Among 14 crystals that contain gallium, which one has a shear modulus of 61.56 GPa to within 2.00 GPa? I find out by calculating candidates one by one with CHGNet 0.3.0, in the chgnet package. From earlier calculations, the candidates have the mean nearest-neighbour distances shown here.

```
candidate           mean nearest-neighbour distance (Å)
GaNi3 (Cu3Au type)                                 2.53
Ga2SbAs (P-4m2)                                    2.56
GaP (wurtzite)                                     2.38
GaCuW2O8 (P2)                                      1.92
GaInAs2 (P3m1)                                     2.54
CsGaTc2O6 (P4/mmm)                                 2.00
Sr2VGaO6 (Fm-3m)                                   2.09
GaAs (rock salt)                                   2.72
Ga4Sb3As (P-43m)                                   2.59
MnGaCo2 (Heusler)                                  2.48
GaInCu2W4O16 (C2)                                  1.92
GaInN2 (P3m1)                                      2.01
GaInN2 (Pmn2_1)                                    2.01
GaIn3N4 (R3m)                                      2.10
```

In earlier results for crystals that contain gallium, crystals with a larger mean nearest-neighbour distance mostly had a lower shear modulus. I rely on this when picking the next candidate.

For GaNi3, the first candidate, the result is 34.61 GPa.

The value falls short of the target. Next comes Sr2VGaO6, with a smaller mean nearest-neighbour distance of 2.09 Å, and it gives 62.67 GPa.

This is the crystal I was looking for.